Selecting from crystals of space group F-43m by transverse speed of sound

We seek, among 12 crystals of space group F-43m, one with a transverse speed of sound of 3.87 km/s (tolerance 0.09 km/s). Candidates are calculated one by one with MACE-MPA-0 in MACE. The following table lists the mean nearest-neighbour distance for each candidate, taken from earlier calculations.

```
candidate	mean nearest-neighbour distance (Å)
BaSrZrGeO6	2.14
AlFeNiRu	2.55
LiAlPtSn	2.78
BaNaTiBiO6	2.18
TaIrWMo	2.75
TiNi4SiO8	1.85
MgZnAl4Te8	2.76
ZnCr4FeS8	2.35
ZnIn4CdS8	2.52
CaMgCr4O8	2.03
Ni4CuAgTe8	2.60
TiAlCo4	2.47
```

Earlier results for crystals of space group F-43m show that those with a larger mean nearest-neighbour distance mostly have a lower transverse speed of sound. This guides the choice.

First, AlFeNiRu: 3.02 km/s.

Too low. We therefore take ZnCr4FeS8, whose mean nearest-neighbour distance is smaller (2.35 Å), and obtain 2.89 km/s.

For ZnCr4FeS8 the value moved the wrong way, so the mean nearest-neighbour distance is clearly not the only factor. The search carries on. Since the value falls short of the target, we choose a smaller mean nearest-neighbour distance: CaMgCr4O8 (2.03 Å), which gives 3.56 km/s.

The linear estimate for the mean nearest-neighbour distance is about 1.88 Å. The nearest candidate left is TiNi4SiO8 (1.85 Å), giving 3.83 km/s.

TiNi4SiO8 meets the target with 3.83 km/s, after four runs.